# The Young's modulus of crystals that contain silicon: locating a chosen value

Which of 13 crystals that contain silicon has a Young's modulus of 130 GPa, within 7 GPa? The Young's modulus is calculated with PET-OMat-S in UPET for one candidate at a time. Earlier calculations provide the volume per atom for every candidate, as collected in the following table.

```
candidate            volume per atom (Å³)
Si3Pb2C5 (Cm)                      13.324
Al3Mo3SiGe2 (C2)                   14.939
Li4Ga4Si3Ge (P-43m)                17.168
CoWSi2 (P4/mmm)                    12.751
IrRuSiGe (Pmn2_1)                  14.596
PtSi (zinc blende)                 19.935
Pd3Pt3Si2 (Pmmm)                   14.713
PdPt3SiGe3 (Pm)                    16.424
Si3P4 (P6_3)                       21.672
TiCo6Si3Ge3 (P6mm)                 12.370
CaZrCo4Si4 (C2/m)                  14.195
Pd4Si3Ge (Cmc2_1)                  15.467
NiPdSi4 (R-3m)                     14.837
```

Since earlier results for crystals that contain silicon show a larger volume per atom mostly going with a lower Young's modulus, the candidates are chosen accordingly.

The search starts with Li4Ga4Si3Ge, which gives 109 GPa.

That is too low, so a crystal with a smaller volume per atom comes next: PdPt3SiGe3, whose volume per atom is 16.424 Å³. It gives 130 GPa.

The crystal thus meets the target within the tolerance, and the search ended.